## Finding the biaxial strain in the (110) plane at which BP (zinc blende) reaches a target strain normal to the plane

For BP (zinc blende), the question was which biaxial strain in the (110) plane would bring the strain normal to the plane to 0.75 %, within 0.06 %. Runs with PBEsol in VASP 6.6.1 were made to settle it. Only -2.4, -1.2, +1.2 and +2.4 % were open to calculation, so the answer had to be chosen from among these values.

We began at +1.2 % and obtained -0.29 %. Given a value that was too low, and given that a crystal that is stretched in a plane usually gets thinner across it, the search moved to -2.4 %. The calculation returned 0.74 %. The value was within the tolerance of the target, which ended the search.